# Adjusting the share of N replaced by S to set the lattice parameter a of Zr2HfTi3N6 (Cm)

We seek the share of N replaced by S at which Zr2HfTi3N6 (Cm) has a lattice parameter a of 14.05 Å, to within 0.09 Å, and determine it with r2SCAN calculations in the unnamed plane-wave code. For this question the available settings are 0, 4.17, 8.33 and 16.67 %, and the answer must be drawn from among them.

We begin at 8.33 % and obtain 13.84 Å. The result falls short of the target. One run cannot show the direction, so we try 0 % as well and obtain 13.64 Å. The last two runs, joined by a straight line, point to roughly 17.1 %. At 16.67 %, the nearest available setting, the result is 14.31 Å. Between the results for 8.33 % and 16.67 %, which are neighbours among the available settings, lies the target of 14.05 Å. Neither result falls within the tolerance, so no setting satisfies the search. The nearer is 8.33 %, giving 13.84 Å, and a straight line between the two results would reach the target at about 12.1 %.